## How the pressure controls the density of Mg2Sn (antifluorite)

The task is to find the pressure at which Mg2Sn (antifluorite) has a density of 3.872 g/cm³, to within 0.030 g/cm³, using calculations with revTPSS in VASP. Only 0, 2, 4, 6 and 8 GPa are available as settings for the runs, and any answer must be chosen from among them.

We begin with a run at 0 GPa, which gives 3.573 g/cm³. Our current result is too low, and we know that pressure raises the density. This tells us which side of the range to search, and the next run, with 2 GPa, gives 3.726 g/cm³. A straight line through the last two runs reaches the target at about 3.9 GPa. The nearest available setting is 4 GPa, and it gives 3.863 g/cm³. The result is within the accepted tolerance, so we can stop.